To find a crystal with a mean nearest-neighbour distance of 1.80 Å, within 0.04 Å, among 13 crystals of four elements, the candidates are calculated successively with r2SCAN in VASP. Each candidate is listed below with its mean atomic mass, which does not need to be calculated.

| candidate | structure | mean atomic mass (u) |
|---|---|---|
| Ga2In2AsP3 | Cm | 67.1 |
| MgZnSeS | R3m | 50.2 |
| In4SbAs2P | Cm | 95.2 |
| CsLiWO4 | I-4 | 55.4 |
| Hg4TeSe2S | P-42m | 140.0 |
| V2GaInO8 | P-1 | 34.5 |
| Sn4Te2SeS | Pm | 105.1 |
| Zn2Si2GeO8 | C2/m | 29.8 |
| K3TaNb2O9 | P4/mmm | 41.9 |
| Ti3TaSi2Ge2 | Pmmm | 65.7 |
| Ti2Ta2Nb2C3 | C2/m | 75.5 |
| Ba2ScTaO6 | Amm2 | 59.7 |
| Si3Ge2CN8 | Pm | 25.3 |

The choice is guided by a trend in earlier results for crystals of four elements: those with a higher mean atomic mass mostly show a larger mean nearest-neighbour distance.

Hg4TeSe2S is calculated first and gives 2.65 Å. Since the value exceeds the target, the next candidate should have a lower mean atomic mass. The choice falls on Ga2In2AsP3 (67.1 u), which gives 2.43 Å. This result is too high, so a crystal with a lower mean atomic mass is taken next: Si3Ge2CN8, with a mean atomic mass of 25.3 u. It gives 1.67 Å. Drawing a straight line through the two most recent results, the target corresponds to a mean atomic mass of approximately 32.5 u. The closest remaining candidate is V2GaInO8, at 34.5 u, which gives 1.82 Å. Accordingly, this is the crystal that was looked for, and no further candidates need be examined.